Problem: at which biaxial strain in the (110) plane does the in-plane stress of Ba2YNbO6 (Fm-3m) reach -3.96 GPa, to within 0.40 GPa? This is answered by calculations with PBE in VASP. Calculations can only be run at the following settings: -1.5, -0.75, +0.75 and +1.5 %.

At +0.75 % the result is 1.84 GPa. At present the value is too high. It is known that more stretching needs more tensile stress, so the search moves to -0.75 %. This gives -1.99 GPa.

A straight line through the last two runs reaches the target at about -1.52 %. The nearest available setting is -1.5 %, which gives -4.13 GPa. This falls within the tolerance, which ends the search.

Below is a summary of every run, listed in the order in which it was done.

| strain (%) | in-plane stress (GPa) |
|---|---|
| 0.75 | 1.84 |
| -0.75 | -1.99 |
| -1.5 | -4.13 |